# Picking a crystal by change in volume per atom among gold-doped crystals

In this exercise, the change in volume per atom of 10 gold-doped crystals is calculated one at a time with PBE in VASP until one comes within 0.1 % of 5.3 %. Before starting, look at the distance to the site's neighbours of the candidates, which earlier calculations provide:

| candidate | crystal structure | defect | mean distance to neighbours (Å) |
|---|---|---|---|
| Co | fcc | Au-doped, cell of 27 atoms | 2.580 |
| MgF2 | rutile | Au-doped, +1.5% biaxial strain in the (001) plane, cell of 24 atoms | 2.267 |
| CoNi2RuSi8 | P4/mmm | Au-doped, cell of 24 atoms | 2.554 |
| Fe7Ni | Im-3m | Au-doped, cell of 32 atoms | 2.573 |
| Pt2Rh | CdI2 type | Au-doped, +1.5% biaxial strain in the (0001) plane, cell of 27 atoms | 2.816 |
| ZnO | zinc blende | Au-doped, cell of 32 atoms | 2.281 |
| MgAlAg2 | Heusler | Au-doped, cell of 32 atoms | 2.795 |
| MnSe | NiAs type | Au-doped, cell of 36 atoms | 2.773 |
| AlCuO2 | R-3m | Au-doped, cell of 28 atoms | 2.203 |
| LaRu2Si2 | I4/mmm | Au-doped, cell of 25 atoms | 2.536 |

Among gold-doped crystals, earlier results show that a larger distance to the site's neighbours mostly goes with a smaller change in volume per atom. We use this to choose the next candidate.

The first candidate is Au-doped LaRu2Si2, with a change in volume per atom of 0.4 %.

With the value below the target, Au-doped AlCuO2 is chosen for its smaller distance to the site's neighbours of 2.203 Å. It yields 5.4 %.

The search among the candidates therefore ends with this crystal, whose result lies within the tolerance.